Tl2SnCl6 (Fm-3m): share of Tl replaced by Cs required for a given density

We look for the share of Tl replaced by Cs at which Tl2SnCl6 (Fm-3m) has a density of 3.525 g/cm³, within 0.080 g/cm³. The runs use PBEsol in the unnamed code. Runs can be carried out at 0, 25, 50, 75 and 100 % and at no other setting.

The first run, at 25 %, gives 4.688 g/cm³. The value lies above the target. With only one run, the direction is unknown, so 50 % is tried next. It yields 4.296 g/cm³.

A line through the last two points meets the target at about 99 %. The run at 100 %, the nearest setting, yields 3.567 g/cm³. The result lies within the tolerance, and the search stops here, after three runs.